Which of 11 crystals that contain oxygen has a band gap of 0.67 eV, to within 0.10 eV? To answer this, the band gap is calculated for one candidate at a time, with RPBE in GPAW. The calculations use structures that had previously been relaxed with PBE.

The mean atomic mass is already known for every candidate and is listed in the table below.

```
candidate   structure  mean atomic mass (u)
CaMgWMoO8         I-4                    39
Ti3CO8           P3m1                    24
AlGaO3             Cm                    29
WO3            P4/nmm                    58
Ba2TaRuO6      P4/mmm                    65
TaFeGePbO6      F-43m                    61
WMoO6            P4mm                    47
Ti2SiSnO8       I-4m2                    31
YNbO4            P2_1                    41
Li2CO3           C2/c                    12
RuBiO3            R3c                    72
```

Earlier results for crystals that contain oxygen show that those with a higher mean atomic mass mostly have a smaller band gap. This guides the choice of the next candidate.

We start with RuBiO3. Its band gap is 0.00 eV. That is too low, so the next candidate is a crystal with a lower mean atomic mass: Ba2TaRuO6, whose mean atomic mass is 65 u. It gives 0.00 eV. As the result lies below the target, the next choice is WO3, with a lower mean atomic mass of 58 u. It gives 0.61 eV. This is the crystal that was sought, so the search stops after three runs.